Calculations with PBEsol in SIESTA determine the strain along [0001] under uniaxial stress at which the volume per atom of ZrVCN (R3m) comes to 10.451 Å³, within 0.005 Å³. Calculations are available only at -1, -0.5, 0, +0.5 and +1 %.

The first run, at +1 %, gives 10.502 Å³.

So far the value is too high, and stretching a crystal usually gives it more volume. This points to 0 %, which gives 10.451 Å³. This meets the target within the tolerance, and no further runs are needed.